# Crystals that contain mercury: a search by formation energy

Among 9 crystals that contain mercury, we want one whose formation energy comes to −0.47 eV/atom, within 0.02 eV/atom. The calculations use LDA in SIESTA 5.4.2, one candidate at a time. Each candidate's mean nearest-neighbour distance is known from earlier calculations, as shown in this table:

| candidate | structure | mean nearest-neighbour distance (Å) |
|---|---|---|
| HgS | wurtzite | 2.50 |
| AgAuHgSiTe4 | I-4 | 2.61 |
| Zn3Hg3Te5Se | P3m1 | 2.67 |
| CdHgSeS | P3m1 | 2.55 |
| HgSe | zinc blende | 2.64 |
| MgHgS2 | R3m | 2.46 |
| Hg5Se2S3 | R3m | 2.56 |
| ZnCd2HgS4 | Pm | 2.41 |
| ZnHg3Se2S2 | Cm | 2.46 |

To choose well, we use what earlier results show for crystals that contain mercury, namely that a larger mean nearest-neighbour distance mostly comes with a higher formation energy. We start with CdHgSeS. Its formation energy comes out as −0.44 eV/atom. Since the result is too high, the next candidate should have a smaller mean nearest-neighbour distance. We take HgS (2.50 Å) and get −0.46 eV/atom. So this is the crystal we were looking for, and the search stops here after two runs.